**TiPdMoSe6 (single layer): adjusting biaxial strain in its plane to obtain a required film height**

The film height of TiPdMoSe6 (single layer) is to be brought to 3.874 Å, within 0.010 Å, by adjusting the biaxial strain in its plane. All runs use SevenNet-l3i5 in SevenNet. The runs were restricted to -2.4, -1.2, 0, +1.2 and +2.4 %, and no other settings can be evaluated.

A first calculation is made at 0 %, with the result 3.780 Å. This is too low. As a single run does not show which direction to take, a second run is made at -2.4 %. It gives 3.895 Å. As -2.4 % and 0 % bracket the target, the search continues at -1.2 %, which lies between them. The value there is 3.840 Å. The search ends without a suitable setting. Settings -2.4 % and -1.2 % are adjacent and bracket the target of 3.874 Å, but both results fall outside the tolerance. Of the two, -2.4 % comes closest, at 3.895 Å. A straight line between them would meet the target near -1.9 %.